Finding the biaxial strain in the (001) plane that gives MgTiO3 (C2/m) a target minimum direct gap

At which biaxial strain in the (001) plane does the minimum direct gap of MgTiO3 (C2/m) come to 2.83 eV, within 0.01 eV? We answer this with calculations using PBE in VASP. We restrict the calculations to the settings 0, +1, +2 and +3 %, since the setup admits no others.

We begin with a run at 0 %. It gives 2.90 eV. The value from the first run is too high. That run used an extreme setting, so the search moves to the one side left open and tries +2 %. The result is 2.83 eV. With this result inside the tolerance around the target of 2.83 eV, the search concludes after two runs.